Sought: one of 11 crystals that contain zinc with a mean nearest-neighbour distance of 2.488 Å, within 0.020 Å. Candidates are calculated one at a time with PET-MAD-S 1.6+D3(BJ) in UPET 0.3.1. For all candidates the mean atomic mass is known and listed below.

| candidate | mean atomic mass (u) |
|---|---|
| Zn5Hg2Te6Se (Imm2) | 112.3 |
| ZnHgSeS (R3m) | 94.3 |
| Zn2CdHgS4 (P3m1) | 71.5 |
| ZnBeTeSe (Pmm2) | 70.2 |
| MgZnBr4 (P2/m) | 68.2 |
| Zn6Te4SeS (C222) | 84.5 |
| Zn2CdO3 (Imm2) | 48.5 |
| CaZnIN (R3m) | 61.6 |
| LiZnPS4 (I-4) | 33.1 |
| Zn3HgTe2Se2 (Pmm2) | 101.2 |
| ZnSnN2 (Pna2_1) | 53.0 |

Earlier results for crystals that contain zinc show that a higher mean atomic mass mostly goes with a larger mean nearest-neighbour distance. This guides the choice of candidates.

For ZnBeTeSe, the first candidate, the mean nearest-neighbour distance is 2.453 Å. The value lies below the target, so Zn2CdHgS4 is chosen for its higher mean atomic mass, 71.5 u. It yields 2.378 Å. The result for Zn2CdHgS4 moved away from the target, against the rule of thumb, so mean atomic mass is not all that counts. Since the value fell short of the target, Zn6Te4SeS was chosen for its higher mean atomic mass of 84.5 u. The result was 2.505 Å. This meets the target within the tolerance, so the search ends here with this crystal.